Using r2SCAN in the unnamed plane-wave code, I looked for the pressure at which the volume per atom of Nb (bcc) equals 17.219 Å³ to within 0.100 Å³. The settings available to me were limited to 0, 3, 6 and 12 GPa.

The first calculation, at 3 GPa, comes out at 17.755 Å³. So far the value was too high. It is well established that pressure lowers the volume per atom, so the next setting to try was 6 GPa, and it gave 17.485 Å³.

The last step helped but was not enough. Going on to 12 GPa, I obtained 16.994 Å³. Neither 6 GPa nor 12 GPa comes close enough, even though these neighbouring settings bracket the target of 17.219 Å³. Of the two, 12 GPa gets nearer, with 16.994 Å³. Drawing a straight line between their results, I estimate the target would be reached at about 9.3 GPa.

For completeness, here are all the runs described above, in the order I made them.

| pressure (GPa) | volume per atom (Å³) |
|---|---|
| 3 | 17.755 |
| 6 | 17.485 |
| 12 | 16.994 |